To find where the mean nearest-neighbour distance of ZrAl3 (I4/mmm) comes to 2.84 Å, within 0.01 Å, we vary the biaxial strain in the (001) plane and calculate each setting with PET-MAD-S 1.6 in UPET. We can compute the crystal only at 0, +1.5, +3 and +4.5 %.

The first run, at +3 %, gives 2.89 Å. The current value is too high. It is known that stretching a crystal usually moves its atoms apart, so the search shifts to +1.5 % and finds 2.87 Å. A straight line through the last two runs reaches the target at about -0.8 %. The nearest available setting is 0 %, and it gives 2.84 Å. That is within the tolerance, so the search stops here.